The phonon-limited electron mobility at 300 K across crystals that contain magnesium: finding a match to a target

Among 16 crystals that contain magnesium, we look for one with a phonon-limited electron mobility at 300 K of 198.61 cm²/(V s), within 6.00 cm²/(V s). Each candidate is calculated in turn, using PBEsol in Quantum ESPRESSO 7.5. The mobility also draws on other calculations: HSE06 bands from VASP, and GGA electron–phonon couplings from Quantum ESPRESSO. The effective electron mass of each candidate is known from earlier calculations and is listed below.

| candidate | structure | electron mass (mₑ) |
|---|---|---|
| MgZnO2 | P3m1 | 0.257 |
| MgZnO2 | R3m | 0.242 |
| MgZnO2 | P-4m2 | 0.261 |
| MgZnO2 | P-6m2 | 0.242 |
| MgAl2C2 | P-3m1 | 0.359 |
| MgZn3O4 | P-43m | 0.206 |
| MgCdS2 | R3m | 0.184 |
| MgS | wurtzite | 0.256 |
| MgCdSeS | R3m | 0.155 |
| CaMg2N2 | P-3m1 | 0.218 |
| MgTe | zinc blende | 0.165 |
| MgS | zinc blende | 0.252 |
| MgZn2O3 | I-4m2 | 0.223 |
| MgH2 | rutile | 0.478 |
| MgZnO2 | R-3m | 0.271 |
| MgO | wurtzite | 0.340 |

For crystals that contain magnesium, previous results suggest that the phonon-limited electron mobility at 300 K is mostly lower where the effective electron mass is larger. The choice is guided by this.

The first candidate is MgZn3O4, with a phonon-limited electron mobility at 300 K of 226.34 cm²/(V s). To bring the value down, we pick MgZnO2 (R3m), whose effective electron mass of 0.242 mₑ is larger. This yields 197.81 cm²/(V s). This is the crystal we were looking for, and the search ends here.